Using VASP 6.6.1 with AM05, I looked for the strain along [110] under uniaxial stress at which the mean nearest-neighbour distance of Sn (diamond) came to 2.8290 Å, allowing a deviation of 0.0008 Å. The calculations could only be run at -2.4, -1.6, -0.8 and 0 %.

The first run, at 0 %, gave 2.8391 Å. Since stretching a crystal usually moves its atoms apart and the current value was too high, the next run went to −1.6 %. That run gave 2.8289 Å. Since that was close enough to 2.8290 Å, no further runs were needed. Between the runs, an interpolation put the exact value of 2.8290 Å at around −1.584 %.